The aim is to find the pressure at which the density of Ga3Ag3Sn2 (Pmm2) reaches 7.76 g/cm³, within 0.02 g/cm³. Calculations with PET-OMat-S in UPET answer this. Runs were possible only at the settings 0, 0.5, 1 and 2 GPa.

A first calculation at 0 GPa returns 7.68 g/cm³.

The value obtained so far is too low. Since pressure raises the density, the search moves to 0.5 GPa. This run gives 7.76 g/cm³.

The result falls within the tolerance. In total, the search took two runs.